At which biaxial strain in the (10-10) plane does the volume per atom of Co3Ni4Cu (P3m1) equal 11.012 Å³, within 0.020 Å³? EAM calculations in LAMMPS are used to answer this. Runs are available at -3, -2, -1 and 0 % and at no intermediate or further settings.

Starting at 0 %, the calculated value is 11.143 Å³.

It is known that stretching a crystal usually gives it more volume. With the current value too high, this points to −2 % as the next setting. The run gave 10.887 Å³.

The straight line through the two most recent results crosses the target at about −1.0 %. At −1 %, the nearest setting available, the result is 11.012 Å³.

This is within the tolerance, so the search ends after three runs.